## HfCuN2 (P3m1): strain along [0001] under uniaxial stress required for a given mean nearest-neighbour distance

Question: at which strain along [0001] under uniaxial stress does the mean nearest-neighbour distance of HfCuN2 (P3m1) reach 1.966 Å, within 0.001 Å? Answered by calculations with PET-MAD-S 1.6 in UPET 0.3.1. Only the settings -4.5, -3, -1.5 and 0 % are available for calculation.

First result, at -3 %, is 1.974 Å. It is known that stretching a crystal usually moves its atoms apart. With the value too high, the search moves to -4.5 %, which gives 1.965 Å. This is close enough to the target, and the search ends here after two runs.